This section searches 8 elemental crystals for one with a Debye temperature of 272.0 K, to within 20.0 K. Candidates are calculated one at a time with LDA in CP2K 2026.2. Earlier calculations provide the mean nearest-neighbour distance of each candidate, and the table below summarises them.

| candidate | structure | mean nearest-neighbour distance (Å) |
|---|---|---|
| Te | Cmmm | 3.154 |
| As | bcc | 2.852 |
| Mn | fcc | 2.425 |
| Sb | bcc | 3.233 |
| Al | hcp | 2.804 |
| Cr | bcc | 2.413 |
| Al | fcc | 2.806 |
| Co | fcc | 2.433 |

The choice was guided by a trend seen in earlier results for elemental crystals, namely that a larger mean nearest-neighbour distance mostly comes with a lower Debye temperature. The first candidate is Mn, and its Debye temperature comes out as 620.3 K. The value exceeds the target, and the search therefore moves to a larger mean nearest-neighbour distance. For Te, with a mean nearest-neighbour distance of 3.154 Å, the result is 124.8 K. The last two results define a straight line that reaches the target at a mean nearest-neighbour distance of about 2.937 Å. Of the candidates not yet calculated, As (2.852 Å) is closest, and its result is 278.9 K. The result agrees with the target of 272.0 K within the tolerance, and the search among the crystals ends here.